Which of 10 crystals that contain aluminium has an effective electron mass of 0.480 mₑ, within 0.020 mₑ? The effective electron mass is calculated for one candidate at a time with PBEsol in Quantum ESPRESSO 7.5.

Earlier calculations give the minimum direct gap for every candidate, as the following table shows.

<table>
<tr><th>candidate</th><th>minimum direct gap (eV)</th></tr>
<tr><td>Al2InF9 (P4/mmm)</td><td>5.13</td></tr>
<tr><td>CaAl2Se4 (I-4)</td><td>2.90</td></tr>
<tr><td>AlGa4As4P (I-4m2)</td><td>0.91</td></tr>
<tr><td>YAl3N4 (C2/m)</td><td>1.80</td></tr>
<tr><td>AlInO3 (I4/mcm)</td><td>0.88</td></tr>
<tr><td>KAlSiO4 (P31c)</td><td>4.55</td></tr>
<tr><td>Al3GaAs2P2 (R3m)</td><td>1.58</td></tr>
<tr><td>Sc2AlN3 (Imm2)</td><td>2.47</td></tr>
<tr><td>Zn2AlGa2InO8 (Pm)</td><td>1.49</td></tr>
<tr><td>MgAlGaO4 (Imma)</td><td>3.92</td></tr>
</table>

A guide for the search comes from earlier results for crystals that contain aluminium. Within this group, a larger minimum direct gap mostly goes with a larger effective electron mass. AlInO3 is calculated first, and its effective electron mass is 0.218 mₑ. The result lies below the target, which points to a larger minimum direct gap. The next candidate is CaAl2Se4, with 2.90 eV, and it gives 0.244 mₑ. Because the last result falls short of the target, KAlSiO4 is taken next for its larger minimum direct gap of 4.55 eV. Its result is 0.484 mₑ. This value satisfies the tolerance, and the search among the crystals stops with this one.